We looked for the biaxial strain in the (001) plane that brings the strain normal to the plane of KTaO3 (cubic perovskite) to -0.501 % (tolerance 0.050 %), calculating with PBEsol in Quantum ESPRESSO. Only -1.6, -0.8, +0.8 and +1.6 % can be used as settings for the runs.

Starting at -1.6 %, we obtain 0.566 %. The current value is too high. As a crystal that is stretched in a plane usually gets thinner across it, +0.8 % is the sensible next step, and it gives -0.261 %. From the last two runs, a linear estimate gives roughly +1.50 %. The run at +1.6 %, the closest available, yields -0.519 %. That falls within the tolerance, which ends the search after three runs.